The biaxial strain in the (001) plane is sought at which SnSeS (Cm) has a strain normal to the plane of 0.68 % within 0.20 %. Each run is a PBE+D3(BJ) calculation in VASP. Settings other than -1.6, -0.8, +0.8 and +1.6 % are not available.

The search begins at -1.6 %, giving 1.52 %. Because a crystal that is stretched in a plane usually gets thinner across it, a value that is too high calls for a move to -0.8 %. That setting gives 0.79 %. The target of 0.68 % is met at -0.8 % with 0.79 %, after two runs.